At what biaxial strain in the (001) plane does Ti5NbC2N2 (C2) reach a volume per atom of 11.630 Å³, within 0.030 Å³? I worked it out with PBEsol calculations in VASP 6.6.1. Runs are only possible at -2, -1, 0, +1 and +2 %, so I'll stick to those.

First I tried −1 %. That gives 11.337 Å³.

The current value is too low. I went to +1 % because stretching a crystal usually gives it more volume, and that run returned 11.639 Å³.

That meets the target within the tolerance, after two runs.

An interpolation between the runs puts the exact value of 11.630 Å³ at about +0.94 %.